Using PBE in VASP 6.6.1, we calculate the effective hole mass of 11 crystals of space group P3m1 one by one until we find an effective hole mass of 1.01 mₑ within 0.03 mₑ. Previous calculations have already given the band gap of all candidates, summarised below.

```
candidate    band gap (eV)
Ga2AsP               0.700
ScAlIn2N4            0.912
K3BiSbCl9            2.684
Al2Ga3InP6           1.116
YAl2BN4              1.948
Zn4Te3Se             0.586
Mg3ZnHg2Se6          0.448
Zn5CdSe3S3           1.132
MgZn7S8              2.186
BaSrMnSnO6           1.571
AlGa5As2P4           0.473
```

For crystals of space group P3m1, earlier results suggest a simple rule: a larger band gap usually means a larger effective hole mass. We let this rule steer the search.

The first calculation, for Mg3ZnHg2Se6, gives 0.26 mₑ. The result is below target, so Zn5CdSe3S3, with a larger band gap of 1.132 eV, is next. It gives 0.32 mₑ. With the value too low, the next choice is YAl2BN4, which has a larger band gap of 1.948 eV and gives 0.69 mₑ. A linear estimate from the last two points suggests a band gap near 2.654 eV. The closest remaining candidate is K3BiSbCl9, at 2.684 eV, which gives 0.99 mₑ. This is the crystal that meets the target of 1.01 mₑ, so the search is complete.